In this part we want to find the biaxial strain in the (001) plane at which the mean nearest-neighbour distance of BAs (zinc blende) reaches 2.0731 Å, within 0.0008 Å. To answer this we ran calculations with SCAN in GPAW 26.7.0. The calculations could be done at -0.5, 0, +0.5 and +1 % only.

We started at 0 % and got 2.0678 Å.

So far the value is too low. We know that stretching a crystal usually moves its atoms apart, so the next step was +0.5 %, which gave 2.0730 Å.

We stopped here, since this result is within the tolerance. In total the search took two runs.